# Finding a wanted ionisation energy among films that contain magnesium

I used r2SCAN in GPAW 26.7.0 to find which of 10 films that contain magnesium reaches an ionisation energy of 5.312 eV. The tolerance was 0.070 eV, and each run covered one candidate.

Here is the band gap of each candidate, taken from earlier calculations.

| candidate | crystal structure | film | band gap (eV) |
|---|---|---|---|
| MgInBr3(001) | Pnma | 22.7 Å | 2.30 |
| MgS(001) | rock salt | 7.8 Å | 3.47 |
| NaMgF3(001) | Pnma | 5.3 Å | 6.56 |
| MgHgTeSe(11-20) | R3m | 4.4 Å | 2.47 |
| MgCdS2(11-20) | P3m1 | 4.1 Å | 3.38 |
| Mg4PBr5(10-10) | P-62m | 6.8 Å | 3.16 |
| MgPbSeS(11-20) | P-6m2 | 9.9 Å | 1.38 |
| Mg3P2(111) | Pn-3m | 6.9 Å | 1.84 |
| Mg2PCl(11-20) | P-6m2 | 6.7 Å | 2.11 |
| MgO(001) | rock salt | 6.3 Å | 4.17 |

Earlier results tell us something about films that contain magnesium. When the band gap is larger, the ionisation energy is mostly higher too. I relied on that.

1. Mg4PBr5(10-10) came first. Its ionisation energy is 5.953 eV.
2. The result is above the target. I moved to a crystal with a smaller band gap, MgInBr3(001) with 2.30 eV. It comes out at 5.896 eV.
3. Too high, so I picked MgPbSeS(11-20), whose band gap is smaller at 1.38 eV. Its result is 5.332 eV.

This is the one. The search among the crystals stops here.